Looking through crystals of space group C2/m that contain selenium for a set value of density

Which of these 10 crystals of space group C2/m that contain selenium reaches a density of 7.29 g/cm³, within 0.10 g/cm³? We find out by running PBE+D3(BJ) in VASP on one candidate after another. Here are the candidates with their known mean atomic mass:

| candidate | mean atomic mass (u) |
|---|---|
| Zr3Se4S2 | 73 |
| Mo2Se3S | 77 |
| HfVSe4 | 91 |
| HfTaSe4 | 113 |
| TiPtSe2S2 | 78 |
| PSeS | 47 |
| Pt3Se4S2 | 107 |
| AsPSe3 | 69 |
| Y4TeSeO4 | 63 |
| Ta2SeS4 | 81 |

For crystals of space group C2/m that contain selenium, earlier results suggest a simple rule: a higher mean atomic mass mostly means a higher density. We follow it here.

The first candidate, TiPtSe2S2, comes out at 6.60 g/cm³. That is too low, so next we take a crystal with a higher mean atomic mass: HfVSe4, whose mean atomic mass is 91 u. It gives 6.98 g/cm³. By a linear estimate, the target should sit at a mean atomic mass near 102 u. So we try Pt3Se4S2, whose mean atomic mass of 107 u is closest, and obtain 9.34 g/cm³. Let's close this search. Our rule and the runs so far tell us the right crystal should sit between 91 u and 107 u in mean atomic mass. There is no remaining candidate in that interval. Of everything we computed, HfVSe4 came closest, with 6.98 g/cm³.